The target is an effective electron mass of 2.18 mₑ, within 0.08 mₑ, and the candidates are 11 crystals of space group Cm. Calculations with r2SCAN in VASP are run for one candidate after another.

Before the search begins, the band gap of each candidate is taken from earlier calculations and listed in the table that follows.

| candidate | band gap (eV) |
|---|---|
| Li4Nb4SO7 | 1.61 |
| Mg3Zn2Se2S3 | 2.92 |
| Zn5HgTe6 | 1.30 |
| BaMgI2F2 | 3.05 |
| AlIn2AsP2 | 1.39 |
| Cd2Pb3Te4Se | 0.31 |
| Al5Ga3Sb2As6 | 1.09 |
| KPH2SeO3 | 4.57 |
| MgZn4HgSe2S4 | 1.53 |
| Hf3Ti3N4O6 | 2.27 |
| Sc2SiGeO7 | 5.02 |

Among crystals of space group Cm, a larger band gap has mostly gone with a larger effective electron mass in earlier results. This trend guides the choice of candidates. Starting with BaMgI2F2, the calculated effective electron mass is 0.90 mₑ. To bring the value up, the next candidate should have a larger band gap. The choice is Sc2SiGeO7, at 5.02 eV, which gives 2.16 mₑ. With this result inside the tolerance, the crystal is identified, and the workflow stops after two runs.